Using PBE+D3(BJ) in GPAW, we calculate the band gap of one candidate at a time, looking among 14 crystals of three elements for one that gives 0.425 eV within 0.080 eV. Before these calculations, the crystal structures had been relaxed with a different method, PBE.

The table below gives the mean atomic mass of each candidate, which we know beforehand.

| candidate | structure | mean atomic mass (u) |
|---|---|---|
| MgAlAg2 | Heusler | 66.8 |
| GaIn2P3 | P3m1 | 65.4 |
| MgCdS2 | P3m1 | 50.2 |
| Ga2SbAs | Pmm2 | 84.0 |
| Cd3Se2S | Imm2 | 87.9 |
| Al2BiAs | R3m | 84.5 |
| BaPbO3 | Imma | 78.5 |
| Ga3InSb4 | Pmm2 | 101.4 |
| Al2SeS | Pmn2_1 | 41.2 |
| Sn2TeS3 | Ima2 | 76.9 |
| Ga6As5P | Cm | 68.7 |
| KNa2S3 | Amm2 | 30.2 |
| Be2TeSe | P-4m2 | 56.1 |
| Ga2AsP | P-4m2 | 61.3 |

Earlier results for crystals of three elements show that those with a higher mean atomic mass mostly have a smaller band gap. We can use this to guide our choice. The first candidate is MgAlAg2, and its band gap comes out as 0.000 eV. To bring the value up toward the target, we try Be2TeSe, with a lower mean atomic mass of 56.1 u. The result is 1.898 eV. From a linear estimate through the last two points, the target lay near a mean atomic mass of 64.4 u. The nearest candidate left was GaIn2P3, with 65.4 u. Its result was 0.429 eV. We are now close enough to the target of 0.425 eV, and this crystal is the one we wanted.